We search 16 crystals of three elements for an estimated Vickers hardness of 12.11 GPa, within 0.80 GPa, calculating one candidate after another with PET-MAD-S 1.6 in UPET 0.3.1.

Earlier calculations provide the bulk modulus for every candidate, listed in the following table.

```
candidate,structure,bulk modulus (GPa)
Al2PN,P3m1,122.85
Si6Ge5C,P31m,93.42
In5AsP4,R3m,62.92
B6AsP5,Cm,165.30
In5SbP4,Imm2,59.20
Si4GeC5,I-4m2,201.29
AlInAs2,P-4m2,62.82
Si3GeC2,P3m1,147.88
Ga2InSb3,I-4m2,45.39
GeSn2C,P-4m2,79.78
GaAl3As4,Pm,68.01
AlIn5As6,P-4m2,57.74
GaAl3As4,P-43m,66.82
AlGa4Sb5,Imm2,49.15
Si6GeSn,Cm,77.64
Al3In2Sb5,Imm2,47.44
```

In earlier results for crystals of three elements, the estimated Vickers hardness was mostly higher where the bulk modulus was higher. This tells us which candidate to try next.

Starting with GaAl3As4 (P-43m), we get 6.02 GPa. That is too low, so the next pick has a higher bulk modulus: Al2PN, at 122.85 GPa. It gives 10.15 GPa. Drawing a line through the last two points, the target sits near a bulk modulus of 149.44 GPa. Si3GeC2 comes closest with 147.88 GPa and gives 12.16 GPa. So this crystal is the one we were looking for.